For ReO3 (ReO3 type), the strain along [001] under uniaxial stress was varied to bring the maximum zone-centre phonon frequency without LO shift to 684.24 cm⁻¹, within 0.80 cm⁻¹. Each run was an r2SCAN calculation in VASP 6.6.1. Calculations could be done only for the settings -1, 0, +1 and +2 %, and no values between or beyond these were available.

At −1 %, the first calculation gave 730.88 cm⁻¹.

The value from the first run was too high, and that run had been made at one end of the range of settings. This left only settings on one side, and of these 0 % was run next, giving 689.11 cm⁻¹.

The change went the right way but fell short of the target, so I went further, to +1 %. It gave 686.49 cm⁻¹.

The last two runs, joined by a straight line, pointed to about +1.9 %. Since the nearest available setting was +2 %, the run was made there. It gave 684.39 cm⁻¹.

The result was within the tolerance, and the search ended here after four runs.